The aim is a crystal among 11 crystals that contain tin whose mean nearest-neighbour distance is 2.3442 Å, within 0.0400 Å. The mean nearest-neighbour distance is obtained with MACE-MPA-0 in MACE 0.3.16 for one candidate after another. Known values of the mean atomic mass for all candidates are given below.

```
candidate,structure,mean atomic mass (u)
Ni5AgAu7Sn3,Amm2,133.52
Ni3Ag3Sn2,R3m,92.14
SrTiSnPbO6,P4/nmm,55.74
LiHgSn,P6_3/mmc,108.75
Si7GeSnC7,P3m1,29.50
GeSnC14,P-4m2,22.47
SrCaTiSnO6,Pmmm,39.03
MnSn2,Fddd,97.45
Co2Cu3AgSn2,R3m,81.72
SiGe2SnO8,P-1,35.00
SrMgZrSnO6,I-4,41.79
```

Earlier results for crystals that contain tin show that those with a higher mean atomic mass mostly have a larger mean nearest-neighbour distance. This trend guided the choice of candidates.

The first candidate is LiHgSn, with a mean nearest-neighbour distance of 2.9779 Å. This is too high, so a crystal with a lower mean atomic mass is next: SrTiSnPbO6, at 55.74 u. It gives 2.1482 Å. The result falls short of the target. Co2Cu3AgSn2, whose mean atomic mass is higher at 81.72 u, follows and gives 2.6040 Å. Closest result: SrTiSnPbO6, with 2.1482 Å. According to the results and the search rule, the wanted mean atomic mass lies between 55.74 u and 81.72 u. None of the untried candidates has a value there.